The aim is to find, among 11 films with (100) faces, one with an electron affinity of 3.3 eV, to within 0.1 eV. Candidates are calculated one after another with PBEsol, using Quantum ESPRESSO 7.5. Earlier calculations give the following values of band gap for the candidates.

```
candidate	crystal structure	film	band gap (eV)
CO2(100)	P4_12_12	8.1 Å	4.763
Y2O3(100)	C2/m	4.5 Å	3.149
Ga5As2P3(100)	C2	17.5 Å	0.955
GaNO4(100)	I-4	9.1 Å	3.076
Zn5TeSeS3(100)	Imm2	3.9 Å	1.783
CsScF4(100)	I-4m2	4.1 Å	6.120
AlGa2P3(100)	C2	5.8 Å	0.374
Ga2AsP(100)	P-4m2	9.8 Å	0.702
RbGeCl3(100)	P2_1/m	10.9 Å	3.716
Al2Ga3As5(100)	I-4m2	4.0 Å	1.612
Li2VAlO4(100)	Pmmn	6.1 Å	0.212
```

Among films with (100) faces, a larger band gap has mostly gone with a smaller electron affinity in earlier results. The search uses this to pick candidates.

Candidate 1 is RbGeCl3(100). The calculation gives 2.2 eV.

Too low, so a smaller band gap is wanted next. Zn5TeSeS3(100), with 1.783 eV, gives 3.3 eV.

Since this lies within the tolerance, the search ends with this crystal.